Which of 12 crystals of space group P-3m1 has a band gap of 1.72 eV within 0.10 eV? To answer this, candidates were calculated one after another using HSEsol as implemented in VASP. Prior to these calculations, the geometries were optimised with PBEsol. The following table gives the known mean atomic mass for every candidate.

| candidate | mean atomic mass (u) |
|---|---|
| BaAg2Se2 | 102.20 |
| Sc2GaN3 | 33.61 |
| ScGaCu2O4 | 38.22 |
| ScAl3O6 | 22.19 |
| Mn2ZnTe3 | 93.01 |
| W2MoO9 | 50.64 |
| ScInAg2O4 | 54.94 |
| GaIn2Cu3O6 | 48.83 |
| Sc2InN3 | 41.13 |
| Sc2AlN3 | 26.49 |
| ScAl2BiO6 | 40.39 |
| Zr4NbCrN6 | 49.49 |

Earlier results for crystals of space group P-3m1 show that those with a higher mean atomic mass mostly have a smaller band gap, and this trend was used to guide the choice of candidates.

1. The calculation for Sc2InN3, the first candidate, gives 2.08 eV.
2. This is too high, so a crystal with a higher mean atomic mass was chosen next: GaIn2Cu3O6, with a mean atomic mass of 48.83 u. It gives 1.71 eV.

Its value matches the target of 1.72 eV within the tolerance, so this is the crystal being looked for.